For MgP4 (P2_1/c), we searched for the share of P replaced by As yielding an extinction coefficient at 589 nm of 0.45 within 0.02, with each run calculated at the r2SCAN (shifted to the evGW0@r2SCAN gap) level in VASP. Runs can be carried out only at 0, 12.5, 50, 75 and 100 %, with no intermediate settings.

The first run, at 75 %, gives 0.36. Being too low, this value called for a second run to establish the direction, and at 100 % we find 0.46. The value is within the tolerance, which ends the search. Interpolated between the runs, the setting giving precisely 0.45 lies at about 97.5 %.